# Screening crystals of space group P3m1 that contain carbon for a given Young's modulus

Among 10 crystals of space group P3m1 that contain carbon, a crystal with a Young's modulus of 186.9 GPa is sought, with a tolerance of 8.0 GPa. Each candidate is calculated in turn, using PET-MAD-S 1.6 in UPET. The table below lists the volume per atom for each candidate. The values come from earlier calculations.

```
candidate    volume per atom (Å³)
Si3C                        14.54
Si2GeSnC2                   15.43
VW3CN3                       9.89
HfWC                        13.85
Si9Ge2PbC12                 11.20
TaW3CN3                     10.42
HfTiPC                      13.88
NbW3CN3                     10.47
Si4Ge2SnC                   19.73
Ta3WC2                      13.44
```

For crystals of space group P3m1 that contain carbon, earlier results link volume per atom and Young's modulus. Those with a larger volume per atom mostly have a lower Young's modulus. This relation guides the choice.

The first calculation is for Si4Ge2SnC. It yields a Young's modulus of 109.9 GPa. Being below the target, this calls for a candidate with a smaller volume per atom. Si2GeSnC2, at 15.43 Å³, gives 192.2 GPa. This crystal is therefore the one that was sought.